The pressure at which the minimum direct gap of BaCaHfTiO6 (I-4) equals 2.855 eV, to within 0.008 eV, is found by calculations in VASP with LDA. The calculations are restricted to the settings 0, 2.5, 5, 7.5 and 10 GPa.

The search begins at 0 GPa, where the value is 2.748 eV.
The first run, made at the end of the available range, gave too low a value. This leaves the settings on one side only. Of these, 2.5 GPa is next, and it yields 2.795 eV.
A line through the last two points meets the target at about 5.7 GPa. The run at 5 GPa, the nearest setting, yields 2.838 eV.
Since the last step fell short, 10 GPa is tried next. The result is 2.921 eV.
The target lies between the results at 5 GPa and 10 GPa, so the next run is at 7.5 GPa, between the two. It gives 2.880 eV.
No setting meets the tolerance. The target 2.855 eV lies between the results for 5 GPa and 7.5 GPa, which are neighbours, but neither result is close enough. The closest is 5 GPa, with 2.838 eV. A straight line between the two results reaches the target at about 6.0 GPa.